The question here is which of 11 crystals of space group Cm that contain phosphorus reaches a bulk modulus of 62.0 GPa, within 0.9 GPa. Candidates are calculated one after the other with SevenNet-l3i5, using SevenNet. For each candidate, the mean nearest-neighbour distance is already known from previous calculations. These values are listed below.

| candidate | mean nearest-neighbour distance (Å) |
|---|---|
| Ga5InSb3AsP2 | 2.496 |
| Ga5AsP4 | 2.388 |
| AlGa5P3N3 | 2.059 |
| In7SbAs2P4 | 2.616 |
| Al3Ga3As5P | 2.448 |
| Al3SbAsP | 2.467 |
| Al2GaIn5As2P6 | 2.489 |
| Al3Ga3As2P4 | 2.391 |
| GaIn2As2P | 2.493 |
| Al6Sb3As2P | 2.503 |
| Al3Ga2InP6 | 2.390 |

Among crystals of space group Cm that contain phosphorus, earlier results suggest that the bulk modulus mostly falls as the mean nearest-neighbour distance rises. The search uses this to choose the next candidate.

The search starts with Al2GaIn5As2P6, whose bulk modulus turns out to be 58.8 GPa.

That is below the target. The next candidate therefore has a smaller mean nearest-neighbour distance: Al3Ga3As5P, at 2.448 Å, which gives 65.0 GPa.

A linear estimate from the last two results places the target near a mean nearest-neighbour distance of 2.468 Å. The closest remaining candidate is Al3SbAsP, at 2.467 Å. It gives 61.7 GPa.

This is the crystal that was looked for, found after three runs.